## Tuning the Fermi velocity of W (bcc) through the pressure

We want to find the pressure at which the Fermi velocity of W (bcc) reaches 8.08 ×10⁵ m/s, within 0.01 ×10⁵ m/s. To answer this, we run PBE+rVV10L calculations in VASP 6.6.1. We are restricted here to a fixed set of settings, namely 0, 2, 4 and 6 GPa.

The first run, at 6 GPa, gives 8.13 ×10⁵ m/s. Too high at the first, end-of-range setting. That leaves settings on one side only. The next, 4 GPa, gives 8.08 ×10⁵ m/s. Since this falls within the tolerance, the search ends after two runs.